Which of 11 crystals with the zinc-blende structure has a minimum direct gap of 4.60 eV, to within 0.20 eV? To answer this, candidates are calculated one after another with DD-r2SCANH in VASP. Structural relaxation was carried out beforehand with a different method, r2SCAN. For all candidates, the mean atomic mass is available in advance, as shown below.

| candidate | mean atomic mass (u) |
|---|---|
| BeO | 13 |
| GaP | 50 |
| BeS | 21 |
| AlAs | 51 |
| AlP | 29 |
| BeTe | 68 |
| ZnTe | 96 |
| BAs | 43 |
| CdTe | 120 |
| ZnSe | 72 |
| BeSe | 44 |

Among crystals with the zinc-blende structure, a higher mean atomic mass has in earlier results mostly gone with a smaller minimum direct gap, and the selection is guided accordingly. The search begins with CdTe, which gives 1.64 eV. This is too low, so a crystal with a lower mean atomic mass is taken next. The choice is ZnTe, with a mean atomic mass of 96 u, and it gives 2.50 eV. Drawing a straight line through the two most recent results, one expects the target at a mean atomic mass of roughly 37 u. Among those left, BAs (43 u) is nearest, and its result is 3.99 eV. A straight line through the last two results puts the target at a mean atomic mass of about 21 u. Of the remaining candidates, BeS comes closest, at 21 u, and gives 7.63 eV. As the result exceeds the target, the next candidate should have a higher mean atomic mass. AlP, at 29 u, is chosen and yields 4.55 eV. This result matches the target within the tolerance, so the crystal is the one being looked for. The search required five runs.